The goal is the share of Sn replaced by Si that brings the formation energy of YMn6Ge2Sn4 (P6/mmm) to -0.2423 eV/atom, with a tolerance of 0.0040 eV/atom. The runs use PBE in VASP. The available runs cover 0, 25, 50, 75 and 100 % and no other settings.

A first run at 75 % returns -0.3116 eV/atom.

To find the direction after a result below the target, we run at 25 % and obtain -0.2413 eV/atom.

The target of -0.2423 eV/atom is met within the tolerance, so no further run is needed.